## Setting the band gap of MgTiBi2O6 (R-3) through the biaxial strain in the (0001) plane

Which biaxial strain in the (0001) plane brings the band gap of MgTiBi2O6 (R-3) to 2.46 eV? We accept anything within 0.01 eV. To find out, we run PBEsol in FLEUR. The catch is that runs exist for -3, -1.5, 0, +1.5 and +3 % and for nothing in between.

Start with 0 %. The value comes out at 2.48 eV. Too high. With only one point, the direction is unclear. A second run at -3 % gives 2.40 eV.

We have bracketed it. The target falls between -3 % and 0 %. The next run is at -1.5 %, giving 2.46 eV. That is close enough to the target. The search took three runs.